The task is to find the biaxial strain in the (0001) plane that brings the volume per atom of ZnCu2SnO4 (P-3m1) to 12.731 Å³ within 0.010 Å³. To this end, calculations were performed with PBEsol in GPAW. Only the settings -1.5, -1, -0.5 and 0 % are open to calculation in the present work.

The initial run was made at 0 % and produced 12.991 Å³.

Because stretching a crystal usually gives it more volume, a value that is too high indicates which side of the range to pursue. The run at -0.5 % was chosen on that basis and yields 12.905 Å³.

A straight line through the last two runs reaches the target at about -1.51 %. The nearest available setting is -1.5 %, which gave 12.736 Å³.

The search is therefore complete, having required three runs in total.